# Crystals of four elements: locating a target maximum lasting d-shell moment

Which of 11 crystals of four elements has a maximum lasting d-shell moment of 4.1 μB, within 0.1 μB? Candidates are calculated one after another with PBEsol+DMFT in w2dynamics 1.1.5 on the bands of Quantum ESPRESSO 7.5. Relaxed structures served as input, obtained beforehand with r2SCAN. The calculations assume a paramagnet at 600 K.

Earlier calculations give the maximum instantaneous d-shell moment of each candidate, as listed below.

| candidate | max. instantaneous moment of a d shell (μB) |
|---|---|
| AlIn2Fe3Co6 (Immm) | 2.82 |
| Zn2PdPtO4 (R-3m) | 0.83 |
| SrYFe2O5 (P4/mmm) | 4.18 |
| Mn8Co4SiGe3 (P-43m) | 3.58 |
| TiTaPb2O6 (P4/mmm) | 1.27 |
| Ba2TiTaO6 (Fm-3m) | 1.31 |
| TaNbSi2C4 (P3m1) | 1.62 |
| Ta2Nb2CN (P3m1) | 1.69 |
| Sr2CuS2O (Immm) | 0.41 |
| V2Co4SiGe3 (Amm2) | 2.69 |
| TiTaIrMo (F-43m) | 1.67 |

Among crystals of four elements, a larger maximum instantaneous d-shell moment has mostly gone with a larger maximum lasting d-shell moment in earlier results, and the search uses this to choose.

The first candidate is Ba2TiTaO6, with a maximum lasting d-shell moment of 0.4 μB.

Since the result falls short of the target, SrYFe2O5 follows, its maximum instantaneous d-shell moment being larger at 4.18 μB. The result is 4.1 μB.

This is the crystal the search was looking for, found after two runs.